### Finding the pressure that gives SrHfSb6 (Cm) a chosen volume per atom

Our question: at what pressure does the volume per atom of SrHfSb6 (Cm) reach 27.21 Å³, within 0.20 Å³? We answer it with PBE calculations in VASP. The available settings are 0, 1.5, 3 and 6 GPa. No values in between can be computed here.

First try: 6 GPa. This gives 25.77 Å³.

We are too low at the moment. Recall that pressure lowers the volume per atom. This points us to 3 GPa, which gives 27.13 Å³. That is within the tolerance, so the search ends.